## Target density of Si (diamond): determination of the share of Si replaced by Ge

At which share of Si replaced by Ge does the density of Si (diamond) reach 5.24 g/cm³, within 0.10 g/cm³? Calculations with PBEsol in GPAW answer this. Settings other than 0, 37.5, 50, 87.5 and 100 % are not available.

A first run at 37.5 % yields 3.52 g/cm³.

Too low, with no direction known from one run. A second run at 50 % gives 3.90 g/cm³.

Not far enough yet. Continuing to 87.5 % gives 4.93 g/cm³.

The last two runs, joined by a straight line, reach the target at about 99 %. The run at 100 %, the nearest setting, yields 5.24 g/cm³.

The target 5.24 g/cm³ is met within the tolerance, which ends the search after four runs.

The runs above are tabulated in the order made.

```
share replaced (%)	density (g/cm³)
37.5	3.52
50	3.90
87.5	4.93
100	5.24
```